This protocol describes a search through 9 point defects in crystals that contain antimony for a change in volume per atom of -1.0 %, within 0.2 %. The candidates are calculated one by one with the unnamed code at the r2SCAN level.

For each candidate, the distance to the site's neighbours is known from previous calculations, as listed here.

| candidate | crystal structure | defect | mean distance to neighbours (Å) |
|---|---|---|---|
| GaHgSbTe | R3m | 25% Se | 2.693 |
| Al2Ga4Sb5As | P3m1 | Te-doped, cell of 48 atoms | 2.761 |
| Al3Ga2Sb5 | C2 | Sn-doped, cell of 30 atoms | 2.855 |
| ZnSb | Pbca | 12.5% Ga | 2.809 |
| PtSb2 | Pa-3 | Si-doped, cell of 48 atoms | 2.570 |
| K5CuSb2 | R-3m | 25% Pb, +1.2% biaxial strain in the (0001) plane | 2.962 |
| In3Sb2P | P3m1 | 25% Ge | 2.673 |
| KSbO3 | R-3 | Pb-doped, cell of 40 atoms | 2.748 |
| LaZnSbS | P4/nmm | Zr-doped, cell of 32 atoms | 2.494 |

For point defects in crystals that contain antimony, earlier results indicate that the change in volume per atom is mostly larger when the distance to the site's neighbours is larger. The next candidate is chosen with this in mind.

The first calculation, for Pb-doped KSbO3, gives 1.8 %. Too high. The next candidate should have a smaller distance to the site's neighbours, so we take Si-doped PtSb2, whose distance to the site's neighbours is 2.570 Å. Result: -0.9 %. This value matches the target of -1.0 %, so the crystal is the one sought, and we stop here.